**A crystal with the target mean nearest-neighbour distance among crystals that contain sulfur**

This entry records a search among 10 crystals that contain sulfur for a mean nearest-neighbour distance of 2.54 Å, within 0.01 Å. I run vdW-DF-C09 in SIESTA for one candidate at a time. Each candidate is listed with its mean atomic mass, known beforehand.

```
candidate  structure  mean atomic mass (u)
VMoS5           I4mm                 43.88
Mg2TeS          P3m1                 52.07
MgZnSeS         P3m1                 50.18
Zn2TeS          P3m1                 72.60
MoSeS            R3m                 68.99
InSbTe2S          Cm                104.77
AlInS2          C2/c                 51.48
Al3S4          Fd-3m                 29.88
ScBiS2          C2/c                 79.51
SiS2       CdI2 type                 30.74
```

Among crystals that contain sulfur, a higher mean atomic mass has mostly gone with a larger mean nearest-neighbour distance in earlier results, so I let that guide which candidate to try. The first candidate is AlInS2, and its mean nearest-neighbour distance comes out as 2.49 Å. The value falls short, so the next candidate is Mg2TeS, with the higher mean atomic mass of 52.07 u. I get 2.55 Å. I stopped here, since this crystal fits the target of 2.54 Å.